The mean nearest-neighbour distance of NaBeAs (P6_3/mmc) depends on the thickness of a film with (11-20) faces. The aim is a value of 2.358 Å, within 0.001 Å. The runs use r2SCAN in GPAW. Calculations are available only at 3.8, 5.7, 7.6 and 9.6 Å.

The search starts at 5.7 Å. The result is 2.356 Å.

The result is too low. A single run cannot show the direction. The next run is at 9.6 Å, and it gives 2.387 Å.

The runs at 5.7 Å and 9.6 Å lie on either side of the target. A run at 7.6 Å follows. Its result is 2.358 Å.

The target of 2.358 Å is reached within the tolerance. The search ends after three runs.